For AlIn5Sb6 (Cm), I searched for the share of In replaced by Cd that gives a lattice parameter c of 9.201 Å within 0.005 Å, using PBE in VASP 6.6.1. The setting can only take the values 0, 6.67, 10 and 20 %.

First run, at 6.67 %: 9.277 Å. The value is above target. To find the direction, a second run at 0 % gives 9.300 Å. Wrong direction. Going to the other side, at 10 %, gives 9.252 Å. A straight line through the last two runs hits the target at about 20.6 %. The nearest available setting is 20 %, which gives 9.204 Å. The target was 9.201 Å, and this result is within the tolerance, which ends the search.